**Screening crystals that contain aluminium by minimum direct gap**

I look for a minimum direct gap of 0.9 eV, within 0.1 eV, among 15 crystals that contain aluminium. Each candidate is calculated separately with r2SCAN+D3(BJ) in the unnamed code. Structural relaxation was done separately, with PBEsol.

The mean atomic mass of each candidate is already known:

```
candidate      structure  mean atomic mass (u)
LaScAl2O6         P2_1/c                    33
AlIn2Sb2As          Imm2                    96
Al4Ga4Sb3As5          Pm                    70
AlIn4As3P2         I-4m2                    77
ScAl2BiO6         P2_1/c                    40
Al3InAs2P2            C2                    51
YScAl2O6          P2_1/c                    28
Al3InSb2As2           C2                    74
Sc3AlN4             C2/m                    27
ScAl2InO6         P2_1/c                    31
LuScAl2O6         P2_1/c                    37
AlGaIn2As3P           Cm                    73
AlGa2In3As3P3         Cm                    69
Al4Ga4As5P3           Pm                    53
Al3InAs2N2            C2                    47
```

My choice follows earlier results for crystals that contain aluminium, in which the minimum direct gap is mostly smaller where the mean atomic mass is higher.

LaScAl2O6 comes first. It gives 4.2 eV. That is above the target. Next is AlIn2Sb2As, with a higher mean atomic mass of 96 u. Result: 0.5 eV. Too low a result was obtained, and the next candidate, AlIn4As3P2, was picked for its lower mean atomic mass of 77 u. Its result is 0.9 eV. That is the crystal sought. I needed three runs to find it.